14 crystals that contain potassium are candidates. Target minimum direct gap: 1.753 eV, within 0.070 eV. Each is calculated in turn with LDA (VWN) in FLEUR MaX-R8.1. Geometries come from an earlier relaxation with r2SCAN.

Each candidate with its known mean atomic mass:

| candidate | structure | mean atomic mass (u) |
|---|---|---|
| KPt2S3 | R-3m | 87.6 |
| K2Te | antifluorite | 68.6 |
| KScTi2O6 | Fm-3m | 27.6 |
| K2NaRhF6 | Fm-3m | 31.8 |
| K4AgAuBi2 | C2/m | 109.9 |
| KTaO3 | cubic perovskite | 53.6 |
| KLaTi2O6 | Fm-3m | 37.0 |
| KInS2 | I4/mcm | 54.5 |
| KSnI3 | cubic perovskite | 107.7 |
| KCdP | P4/nmm | 60.8 |
| KTi2BiO6 | Fm-3m | 44.0 |
| K2Se | antifluorite | 52.4 |
| KTaO2 | P6_3/mmc | 63.0 |
| K2O | antifluorite | 31.4 |

In earlier results for crystals that contain potassium, the minimum direct gap is mostly smaller when the mean atomic mass is higher. This is used to pick candidates.

First candidate: KTaO2, minimum direct gap 1.030 eV.

The value lies below the target, and a candidate with a lower mean atomic mass is taken: KLaTi2O6 (37.0 u), which gives 1.704 eV.

This is the crystal sought, found after two runs.